We want the biaxial strain in the (001) plane at which MnN (I4/mmm) has a magnetocrystalline anisotropy energy of 0.0797 meV/atom, to within 0.0040 meV/atom. The runs below use PBEsol in VASP. Keep in mind that the calculations are available at -1, 0, +1 and +2 % and at no other settings.

We start at 0 %. This gives 0.0484 meV/atom. Too low. One run is not enough to know which way to go, so the next run is at +2 %. It gives −0.0045 meV/atom. Fitting a straight line to the last two runs gives about −1.2 %. The nearest available setting, −1 %, yields 0.0785 meV/atom. That meets the target within the tolerance, which ends the search after three runs.

Below is the complete list of runs, kept in the order in which they were done.

| strain (%) | magnetic anisotropy, positive for an easy axis (meV/atom) |
|---|---|
| 0 | 0.0484 |
| 2 | −0.0045 |
| −1 | 0.0785 |